### The volume per atom of KBr (rock salt) as a function of biaxial strain in the (111) plane

Using PBE in VASP, we look for the biaxial strain in the (111) plane at which KBr (rock salt) reaches a volume per atom of 37.096 Å³, allowing a deviation of 0.050 Å³. We cannot choose the setting freely, because runs are possible only at -2.4, -1.6, -0.8 and 0 %.

At 0 %, the starting point, the result is 37.742 Å³. As stretching a crystal usually gives it more volume, and the present value is too high, the search moves towards −0.8 %. With this setting we obtain 37.431 Å³. The linear estimate from the last two runs is about −1.66 %. The nearest available setting is −1.6 %, and there the value is 37.114 Å³. This is within the tolerance of the target, so the search ends here.